Which of 13 crystals of three elements has a formation energy of -1.60 eV/atom, within 0.09 eV/atom? The formation energy is calculated with PBE+U in VASP 6.6.1, one candidate at a time. The volume per atom of each candidate is known from earlier calculations and is listed below.

\begin{tabular}{lrr}
\hline
candidate & structure & volume per atom (Å³) \\
\hline
Gd2Pt2O7 & Fd-3m & 12.7 \\
NiHg3O4 & P6\_3mc & 16.5 \\
Gd2Cd11Au & Pmc2\_1 & 23.4 \\
LiCoF4 & P2\_1/c & 11.1 \\
CdFe4O7 & C2/c & 14.4 \\
GdZnGe & P6\_3/mmc & 21.0 \\
LiMn8O16 & P1 & 11.4 \\
Eu3Pd6Ge2 & Im-3m & 20.9 \\
Rb3FeO3 & C2/m & 21.3 \\
Eu3Cu3Sb4 & I-43d & 24.8 \\
FeNiF5 & C2/c & 12.9 \\
TaVO4 & I4\_1md & 11.5 \\
EuPt6B4 & P-3m1 & 15.9 \\
\hline
\end{tabular}

The choice is guided by earlier results for crystals of three elements. In these, a larger volume per atom mostly accompanies a higher formation energy.

The first candidate is Gd2Pt2O7. Its formation energy comes out as -2.41 eV/atom. A value below the target calls for a larger volume per atom. The choice is NiHg3O4, whose volume per atom is 16.5 Å³, and its result is -0.56 eV/atom. A straight line through the two most recent points reaches the target at a volume per atom of roughly 14.4 Å³. The nearest candidate left is CdFe4O7, at 14.4 Å³, and its result is -1.61 eV/atom. The target was -1.60 eV/atom. This crystal meets it within the tolerance, so the search stops here.